There are 9 candidates, all of them crystals of space group R3m that contain oxygen. We want one with an effective electron mass of 0.243 mₑ, accurate to 0.004 mₑ. The calculations use LDA, run in CP2K 2026.2. Before these calculations, all structures had been relaxed with PBE.

The table lists the minimum direct gap of each candidate. These values come from earlier calculations.

```
candidate     minimum direct gap (eV)
ScZnInO4                          1.6
Zn3Ga2O6                          0.8
ScInCdO4                          1.1
MgZn4O5                           0.8
MgZn7O8                           0.7
Zr3Ti2Pb5O15                      2.6
Zn3GaInO6                         0.8
MgZn3CdO5                         0.4
Ca2Zn2CdO5                        0.9
```

Earlier results for crystals of space group R3m that contain oxygen show a trend. Those with a larger minimum direct gap mostly have a larger effective electron mass. We use this to guide the choice.

We start with MgZn7O8. The calculation gives 0.137 mₑ. Too low. Next comes ScInCdO4, with a larger minimum direct gap of 1.1 eV. It yields 0.220 mₑ. The last result lies below the target. We pick ScZnInO4, since its minimum direct gap of 1.6 eV is larger. Its result is 0.246 mₑ. That is close enough to 0.243 mₑ. This crystal is our answer.